Finding the thickness of a film with (110) faces that gives BaSe (rock salt) a chosen electron affinity

We want to find the thickness of a film with (110) faces at which BaSe (rock salt) has an electron affinity of 2.020 eV, give or take 0.020 eV. To do so, we run calculations with HSE06@PBE in GPAW 26.7.0. The atomic positions and cell shapes come from an earlier relaxation with PBE, a different method from the one used for the values themselves. The calculations can only be carried out at a fixed set of settings, namely 4.7, 9.4, 14.1 and 18.9 Å.

At 14.1 Å, the starting point, the result is 1.942 eV.

That is too low, and a single run does not show which way to move, so a second run is made at 18.9 Å. It gives 2.026 eV.

The value now falls within the accepted range around the target, so the search is complete after two runs.